## Screening crystals that contain silicon for a target mean nearest-neighbour distance

Which of 12 crystals that contain silicon has a mean nearest-neighbour distance of 2.2943 Å, give or take 0.0300 Å? To answer this, we calculate the mean nearest-neighbour distance of one candidate after another, using SevenNet-0+D3(BJ) in SevenNet. The mean atomic mass of every candidate is known in advance and is given in the following table.

| candidate | structure | mean atomic mass (u) |
|---|---|---|
| SiGe2SnO8 | C2/m | 35 |
| TiNiSi | half-Heusler | 45 |
| SiO2 | I4_1/amd | 20 |
| Cd4SiSnO8 | F-43m | 52 |
| MnSiN2 | P3m1 | 28 |
| TiSiO4 | I4_1md | 23 |
| SiGeO4 | R-3m | 27 |
| SnSiO4 | Cmmm | 35 |
| SiCO4 | P6_3mc | 17 |
| Al4SiSnO10 | Amm2 | 26 |
| CoSi | P2_13 | 44 |
| SiGeSn2O8 | I-4 | 39 |

The choice of candidates is guided by earlier results for crystals that contain silicon, in which a higher mean atomic mass mostly comes with a larger mean nearest-neighbour distance.

The first candidate is SiO2, and the calculation gives 1.7612 Å. The result lies below the target. Following the rule of thumb, we pick a crystal whose mean atomic mass is higher, namely CoSi (44 u), and obtain 2.2938 Å. At 2.2938 Å, the result for CoSi meets the target of 2.2943 Å, and the search is complete after two runs.